To find which of 12 crystals of space group P3m1 reaches a mean nearest-neighbour distance of 1.9459 Å to within 0.0300 Å, candidates were calculated in turn using PBEsol as implemented in CP2K 2026.2.

The following table lists the candidates with their previously known mean atomic masses.

```
candidate   mean atomic mass (u)
Cr2SeS                     53.76
Co2Ni2GePb                 85.85
Si2Ge3C3                   38.76
CuPtIrRu                  137.98
SrAlSnH                    58.58
ZnCd2HgTe4                125.15
HgZnTe2                   130.29
AlBPN                      20.69
AlGa2Sb3                   88.62
CuAgIrRu                  116.18
SrAlGeH                    47.06
Al5GaSb6                   77.93
```

For crystals of space group P3m1, earlier calculations indicate that the mean nearest-neighbour distance is mostly larger where the mean atomic mass is higher. The search made use of this.

1. The initial candidate, CuAgIrRu, has a calculated mean nearest-neighbour distance of 2.6318 Å.
2. As the value is above the target, Si2Ge3C3 is chosen next for its lower mean atomic mass of 38.76 u, and it gives 1.9591 Å.

This crystal is therefore the one that was sought, and the search ended there.